Goal: find, among 15 crystals of space group C2, one with a mean nearest-neighbour distance of 2.5901 Å (±0.0300 Å). Each candidate is calculated in turn with PBEsol in VASP 6.6.1. Candidates and their known mean atomic mass:

```
candidate,mean atomic mass (u)
Li7Mn4IrO12,27.2
ZnCu2SnSeS3,60.8
MgZn3C4N8,23.8
Zn2Cd2Te3Se,102.2
Sc6AlGaN8,29.9
LuY3Mg2,81.7
Al3Cu2Ag,52.7
AlIn3Cu2Au2Te8,119.6
MgZn2Cd3S6,57.1
SiSnS4,45.8
AlGaIn2As2P2,67.3
TiWSi2Ge2,72.2
BiSbTe2Se,133.0
Co4Rh3Ru5,87.5
Tl2Fe2Ni2Te3S,105.3
```

Among crystals of space group C2, those with a higher mean atomic mass have mostly had a larger mean nearest-neighbour distance in earlier results. That guides which candidate to try.

First up: ZnCu2SnSeS3, giving 2.3131 Å. Fell short. Next, Co4Rh3Ru5, whose mean atomic mass is higher at 87.5 u, gives 2.5260 Å. A linear estimate from the last two points gives a mean atomic mass of about 95.5 u. Zn2Cd2Te3Se (102.2 u) is nearest and gives 2.5749 Å. That is the one, so no further candidates need to be checked.